## Finding the share of Cd replaced by Zn that gives K2Cd2O3 (P2_1/c) a target lattice parameter c

The search looks for the share of Cd replaced by Zn that brings the lattice parameter c of K2Cd2O3 (P2_1/c) to 6.45 Å within 0.02 Å, using PBEsol calculations in VASP. Runs are possible only at 0, 25, 50, 75 and 100 %.

Starting at 100 %, the result is 6.33 Å. The value from the first run, made at an end of the range, is too low. The settings left all lie on one side. The next run uses 50 % and yields 6.46 Å. This meets the target 6.45 Å within the tolerance. The search ends here, after two runs. Interpolated setting for exactly 6.45 Å: about 53.8 %.